Task: among 13 films with (110) faces that contain nitrogen, find one whose surface energy is 1.21 J/m², within 0.08 J/m². The surface energy comes from PBE calculations in CP2K, done one at a time.

The mean nearest-neighbour distance of each candidate is known from earlier calculations:

| candidate | crystal structure | film | mean nearest-neighbour distance (Å) |
|---|---|---|---|
| YInN2(110) | P4/mmm | 7.1 Å | 2.355 |
| YScInN3(110) | I4mm | 4.7 Å | 2.227 |
| LuTiN2(110) | P4/mmm | 4.5 Å | 2.112 |
| V2N(110) | I4_1/amd | 5.6 Å | 1.906 |
| BN(110) | zinc blende | 7.7 Å | 1.518 |
| InN(110) | rock salt | 8.2 Å | 2.296 |
| HfTiCN(110) | P4/mmm | 4.5 Å | 2.136 |
| HfTiN2(110) | P4/mmm | 10.9 Å | 2.151 |
| HfN(110) | rock salt | 4.8 Å | 2.209 |
| TiN(110) | rock salt | 7.5 Å | 2.031 |
| Ti2N(110) | I4_1/amd | 5.9 Å | 1.987 |
| ZrHfN2(110) | P4/mmm | 6.9 Å | 2.216 |
| VN(110) | zinc blende | 10.8 Å | 1.869 |

In films with (110) faces that contain nitrogen, as earlier results show, the surface energy mostly falls as the mean nearest-neighbour distance rises: a larger mean nearest-neighbour distance goes with a lower surface energy. This guides the search.

The first calculation, for V2N(110), gives 2.70 J/m². The result is above the target. A crystal with a larger mean nearest-neighbour distance is next, InN(110) at 2.296 Å, and it gives 1.41 J/m². Too high. The search moves to a larger mean nearest-neighbour distance and takes YInN2(110) (2.355 Å). Its result is 0.82 J/m². No match was found. Judging by the results so far and the rule behind the search, the mean nearest-neighbour distance of the wanted crystal should lie between 2.296 Å and 2.355 Å. No candidate left to try has a mean nearest-neighbour distance in that interval. The closest was InN(110), at 1.41 J/m².